Target: a volume per atom of 21.845 Å³ (tolerance 0.040 Å³) for Al2AsP (R3m), to be reached by adjusting the strain along [0001] under uniaxial stress. Method PBE, code GPAW. Only the settings -3, -1.5, 0, +1.5 and +3 % are available for runs.

At -1.5 %, the result is 22.020 Å³.
The search moves to -3 %, because the value is too high and stretching a crystal usually gives it more volume. At -3 % the result is 21.828 Å³.
This matches the target within tolerance. Two runs in total.
Exactly 21.845 Å³ corresponds to roughly -2.87 %, interpolated between the runs.